Finding a target formation energy among crystals that contain potassium

Which of 13 crystals that contain potassium has a formation energy of -0.652 eV/atom, within 0.100 eV/atom? We calculate the formation energy with PBEsol in GPAW, one candidate at a time. From earlier calculations, each candidate has the following volume per atom:

| candidate | structure | volume per atom (Å³) |
|---|---|---|
| K4AgAuP2 | Cm | 27.23 |
| KNaVF6 | F-43m | 15.46 |
| K5NaSe3 | P-62m | 35.36 |
| KSn2BiO6 | P4/mmm | 13.24 |
| CsKNiF6 | F-43m | 17.35 |
| K3NaTe2O6 | P-3 | 18.01 |
| CsK2Na | P4/mmm | 69.08 |
| CsK2GaCl6 | Fm-3m | 33.06 |
| KNaHgTe2 | P-4m2 | 36.17 |
| KAgBr2 | P-3m1 | 28.13 |
| K3Sb | P6_3/mmc | 41.52 |
| KLaTiO4 | P4/nmm | 13.99 |
| KScTi2O6 | I-42m | 10.90 |

Earlier results on crystals that contain potassium point to a trend: where the volume per atom is larger, the formation energy is mostly higher. This trend guides the choice.

We begin the search with CsK2Na and obtain 0.021 eV/atom. Too high. A smaller volume per atom should help, so we try K3Sb (41.52 Å³) and get -0.410 eV/atom. A linear estimate from the last two results points to a volume per atom of about 26.05 Å³. We take K4AgAuP2, at 27.23 Å³ the closest remaining candidate, and obtain -0.413 eV/atom. That is too high, so we turn to a crystal with a smaller volume per atom: K3NaTe2O6, with 18.01 Å³. It gives -1.540 eV/atom. After four runs, we stop the search. The rule and the results point to a volume per atom between 18.01 Å³ and 27.23 Å³, and no candidate we have not yet tried lies in that window. K4AgAuP2 comes closest, with -0.413 eV/atom.